The question is which of 8 crystals of space group Aea2 has a minimum direct gap of 1.072 eV, within 0.050 eV. The minimum direct gap is calculated for one candidate at a time with rev-vdW-DF2 in VASP. The candidates and their mean nearest-neighbour distances, as obtained in earlier calculations, are as follows:

| candidate | mean nearest-neighbour distance (Å) |
|---|---|
| SeBr | 2.4033 |
| SO2 | 1.4528 |
| SI | 2.2576 |
| SeO2 | 1.6573 |
| SCl | 2.0342 |
| SeI | 2.5004 |
| SBr | 2.1329 |
| TeI | 2.9754 |

Earlier results for crystals of space group Aea2 show that those with a larger mean nearest-neighbour distance mostly have a smaller minimum direct gap, which helps guide the choice of the next candidate.

1. The search begins with SI, for which the minimum direct gap is 1.359 eV.
2. That is too high, so the next candidate should have a mean nearest-neighbour distance that is larger: SeI, with 2.5004 Å. It gives 1.056 eV.

That matches the target of 1.072 eV, and the search ends after two runs.